**Setting the minimum direct gap of CrSi2 (P6_422) by way of the strain along [0001] under uniaxial stress**

At which strain along [0001] under uniaxial stress does the minimum direct gap of CrSi2 (P6_422) reach 0.479 eV, within 0.006 eV? Calculations with LDA in GPAW should answer this. Calculations can be done at -2.4, -1.2, 0, +1.2 and +2.4 % and at no other setting.

Run one is at 0 % and yields 0.502 eV. That is too high. One run alone does not tell which way to go, so the next is at +1.2 %. It gives 0.532 eV. A straight line through the last two runs reaches the target at about -0.9 %. The nearest available setting is -1.2 %, which gives 0.475 eV. That matches 0.479 eV within the tolerance, so no more runs are needed.